Among 14 crystals that contain zinc, I looked for one with a Fermi velocity of 6.2 ×10⁵ m/s (within 0.3 ×10⁵ m/s), calculating candidates one by one with LDA in GPAW 26.7.0. Before these calculations, the structures were relaxed with a different method, PBEsol.

The mean atomic mass is already known for all candidates:

```
candidate           mean atomic mass (u)
ZnFeO2 (P4/mmm)                    38.31
Sc2ZnPb (P4/mmm)                   90.62
ZnPd3 (Cmmm)                       96.16
ZnPbTe2 (R-3m)                    131.94
MnZn2 (P4/mmm)                     61.90
ZnAu3 (Cu3Au type)                164.07
LaMnZn2 (P4/mmm)                   81.15
ZnAg2Sn (Heusler)                  99.96
ZnAgPt2 (Pmmm)                    140.85
ScVZn2 (P4/mmm)                    56.66
TiZn3 (Cu3Au type)                 61.00
Zr2Zn (I4/mmm)                     82.61
BaHfZn2 (P4/mmm)                  111.65
ZnSe (NiAs type)                   72.18
```

The choice of the next candidate is guided by earlier results for crystals that contain zinc, in which a higher mean atomic mass mostly coincided with a higher Fermi velocity.

Starting with ZnPd3, the result is 3.9 ×10⁵ m/s. Since the result is below the target, I chose a crystal with a higher mean atomic mass, namely ZnPbTe2 (131.94 u), which gave 6.1 ×10⁵ m/s. This crystal is therefore the one that was sought.